### Determination of the biaxial strain in the (001) plane at which MnSiN2 (Pna2_1) attains a specified maximum atomic spin moment

For MnSiN2 (Pna2_1), runs with PBEsol in GPAW 26.7.0 were used to locate the biaxial strain in the (001) plane that gives a maximum atomic spin moment of 3.89 μB ± 0.01 μB. Results exist for the settings 0, +1.2, +2.4 and +3.6 % only. Intermediate settings were not computed.

At 0 %, the initial calculation yields 3.80 μB.

A value that is too low at the outermost setting leaves only one direction open. This was the outcome of the first run, and the search continued with +1.2 %, which gave 3.85 μB.

On a straight line through the last two results, the target lies at approximately +2.2 %. At +2.4 %, the closest available setting, the value is 3.89 μB.

With this result the target of 3.89 μB is met within the tolerance, and the search ends.